The aim of this search is to find the biaxial strain in the (10-10) plane at which the density of Mg2Zn2SeS3 (P3m1) reaches 3.18 g/cm³, within 0.01 g/cm³. The question is answered with MACE-MPA-0 calculations in MACE. Only the settings 0, +0.8, +1.6 and +2.4 % are available for the runs.

The initial run is made at 0 % and gives 3.24 g/cm³.

So far the value is too high. Since stretching a crystal usually lowers its density, the next setting should lie on the side that corrects this, and +1.6 % was chosen. It gave 3.18 g/cm³.

The value now agrees with the target of 3.18 g/cm³ within the tolerance, and the search is complete after two runs.